The question is which share of Cl replaced by Br brings the transverse speed of sound of SrHCl (P4/nmm) to 2.67 km/s, within 0.02 km/s. Calculations with PBEsol in VASP answer it. The available settings are 0, 25, 50, 75 and 100 %. No others can be run.

First setting: 75 %. Result: 2.31 km/s. The value falls short of the target. One run cannot show which way to go. A second run at 50 % gives 2.37 km/s.

The value improved but still misses the target. The search moves on to 25 % and gets 2.52 km/s. The direction was right, the step too short. So the search continues to 0 %. The result is 2.67 km/s. This is close enough to 2.67 km/s. The search is complete.